We searched 14 crystals of space group Pm for an effective electron mass of 0.657 mₑ within 0.020 mₑ, running LDA in VASP 6.6.1 on one candidate at a time.

The table below lists the band gap of each candidate from earlier calculations.

| candidate | band gap (eV) |
|---|---|
| Mg3Zn2Cd3S8 | 1.824 |
| Zn3CdTe2Se2 | 0.563 |
| La2LuYO6 | 3.880 |
| Al2In2As3P | 0.740 |
| Mg3ZnCd4S8 | 1.722 |
| KNaH4N2 | 1.912 |
| Zn3BeCd4S8 | 1.505 |
| SnH5CI2BrN2 | 0.432 |
| TaSbO5 | 1.470 |
| Na2TeH2O | 1.134 |
| Hf3GeSn4N8 | 1.266 |
| BaCaSn2O6 | 1.339 |
| Hf2GeSnO8 | 2.785 |
| Ba4I5Cl3 | 3.313 |

We relied on a trend seen earlier for crystals of space group Pm, where those with a larger band gap mostly also had a larger effective electron mass.

First, SnH5CI2BrN2 was calculated and gave 0.273 mₑ.

To bring the value up, we picked Mg3ZnCd4S8, with a larger band gap of 1.722 eV, and obtained 0.174 mₑ.

Contrary to the rule of thumb, Mg3ZnCd4S8 took the result further from the target. The band gap alone did not decide the outcome, and we continued. Since the result was too low, we chose Hf2GeSnO8, with a larger band gap of 2.785 eV. It gave 0.465 mₑ.

Following a straight line through the last two points to a band gap of about 3.486 eV, we chose Ba4I5Cl3 (3.313 eV). The result was 0.644 mₑ.

This was the crystal being looked for, and the search ended there.